This section determines, by r2SCAN calculations in VASP 6.6.1, the strain along [0001] under uniaxial stress that brings the mean nearest-neighbour distance of AlIn6Sb7 (R3m) to 2.7845 Å with a tolerance of 0.0010 Å. Runs may be carried out at -2, -1, 0, +1 and +2 %, and at no other settings.

A first calculation at 0 % returns 2.8001 Å.

The value so far is too high. Since stretching a crystal usually moves its atoms apart, the next setting lies on the side this indicates, and -1 % gives 2.7948 Å.

A straight line through the last two runs reaches the target at about -2.9 %. The nearest available setting is -2 %, which gives 2.7842 Å.

The result is within tolerance, which concludes the search.